**Adjusting the shear strain between [1-100] and [0001] to set the minimum direct gap of SiO2 (P3_221)**

To find the shear strain between [1-100] and [0001] for which the minimum direct gap of SiO2 (P3_221) equals 6.912 eV within 0.004 eV, we run a series of r2SCAN+D3(BJ) calculations in VASP 6.6.1. Runs can be carried out at 0, +2.25, +4.5 and +6.75 % but not in between or beyond these settings.

A first calculation at 0 % yields 6.946 eV. Next came +2.25 %, which gave 6.939 eV. It was chosen because the first run, made at the outermost setting, had produced a value that was too high, leaving only the settings on one side. We are heading in the right direction but are not there yet. A run at +6.75 %, further along, gives 6.860 eV. A straight line through the last two runs reaches the target at about +3.8 %. The nearest available setting is +4.5 %, which gives 6.910 eV. With the result inside the tolerance around the target of 6.912 eV, the search is complete.